Searching among crystals of space group Immm for a target transverse speed of sound

The task is to find, among 11 crystals of space group Immm, a crystal with a transverse speed of sound of 3.3 km/s, within 0.1 km/s. Candidates are calculated one after another with PET-OMat-S in UPET. For each candidate, the volume per atom has already been calculated. These values are collected in the following table.

```
candidate,volume per atom (Å³)
TiTaSi2,15.292
Mn2Pt,14.358
La5As4P,29.305
Sn3Se2S,26.846
MoSn3O8,12.438
Fe2CoPt,12.753
NbCr4N5,9.282
Sc2AlN3,10.603
CaMg3H8,11.506
Ta2VC3,10.610
Ti2NbN3,10.106
```

For crystals of space group Immm, earlier results indicate that a larger volume per atom mostly goes with a lower transverse speed of sound, and the choice of candidates is guided by this.

The search opens with CaMg3H8. Its transverse speed of sound is 3.8 km/s. The result exceeds the target. The next candidate therefore has a larger volume per atom: Mn2Pt (14.358 Å³), which gives 2.3 km/s. The last two results indicate, by a linear estimate, a volume per atom of roughly 12.457 Å³. Among those left, MoSn3O8 with 12.438 Å³ is nearest, and its result is 3.3 km/s. This agrees with the target of 3.3 km/s within the tolerance, which identifies the crystal sought after three runs.